## Searching crystals of the WC type for a wanted density

Take 12 crystals of the WC type. We look for a density of 9.5 g/cm³, with a tolerance of 0.3 g/cm³. We calculate one crystal after another with optB86b-vdW in VASP. The mean atomic mass is available for all candidates. Here are the values:

```
candidate  mean atomic mass (u)
SiC                          20
TaAl                        104
MnCo                         57
VN                           32
CdCo                         86
ZrTe                        109
WC                           98
MgCo                         42
ZrN                          53
NbN                          53
TiAl                         37
ZnCo                         62
```

For crystals of the WC type, a higher mean atomic mass mostly goes with a higher density. That is what earlier results show. So it guides which candidate we pick.

1. We calculate SiC first and get 3.6 g/cm³.
2. The result is too low, so the next mean atomic mass should be higher. CdCo has 86 u. It gives 9.3 g/cm³.

This meets 9.5 g/cm³ within the tolerance. So the search has found its crystal.